### Finding a crystal with a chosen mean nearest-neighbour distance among crystals of space group Fd-3m

The goal is a mean nearest-neighbour distance of 3.016 Å, within 0.040 Å, found among 14 crystals of space group Fd-3m. The mean nearest-neighbour distance of each candidate is calculated in turn with PBEsol in GPAW. The candidates and their known mean atomic mass are as follows.

| candidate | mean atomic mass (u) |
|---|---|
| La2Ti2O7 | 44.1 |
| SiSe2 | 62.0 |
| Sc2Ti2O7 | 27.1 |
| Sc2Sn2O7 | 39.9 |
| KTlO2 | 68.9 |
| Y2Hf2O7 | 58.8 |
| KSbO3 | 41.8 |
| Lu2Si2O7 | 47.1 |
| Y2Ti2O7 | 35.0 |
| LiTl | 105.7 |
| Ge3As4 | 73.9 |
| Fe3C4 | 30.8 |
| In3Te4 | 122.1 |
| TiO2 | 26.6 |

The choice is guided by earlier results for crystals of space group Fd-3m. There, crystals with a higher mean atomic mass mostly had a larger mean nearest-neighbour distance.

Candidate one is Ge3As4, which gives 2.514 Å.

The value falls short, so we pick LiTl, with a higher mean atomic mass of 105.7 u. Its result is 3.020 Å.

The search ends with LiTl, at 3.020 Å, after two runs.